The aim is to find the biaxial strain in the (0001) plane that brings the density of W2Mo2Se3S5 (P3m1) to 7.01 g/cm³, to within 0.02 g/cm³. Each run is a calculation with PET-MAD-S 1.6+D3(BJ) in UPET. Calculations are available only at 0, +1.2, +2.4 and +3.6 %.

The search begins at +3.6 %, which gives 6.61 g/cm³. So far the value is too low. It is known that stretching a crystal usually lowers its density, and this points to +1.2 % as the next setting. The calculation there gives 6.88 g/cm³.

The last two runs, joined by a straight line, point to about 0.0 %. The nearest setting on offer is 0 %. It gives 7.02 g/cm³. That is close enough to the target of 7.01 g/cm³, and the search stops here.